Search over biaxial strain in the plane normal to [001] for a target shortest interatomic distance of TiB2 (P6/mmm)

For TiB2 (P6/mmm), the biaxial strain in the plane normal to [001] is varied until the shortest interatomic distance comes to 1.697 Å within 0.005 Å. Method: PBEsol, program: the unnamed code. Runs are possible only at the following settings: -2.5, -0.5, 0, +2 and +3 %.

The search begins at +3 %, which gives 1.794 Å.
Result so far: too high. It is known that stretching a crystal usually moves its atoms apart. Accordingly, +2 % was run next and gave 1.777 Å.
The last two runs, joined by a straight line, put the target near -2.71 %. At -2.5 %, the nearest available setting, 1.699 Å is obtained.
This meets the target of 1.697 Å within the tolerance. No further runs were made.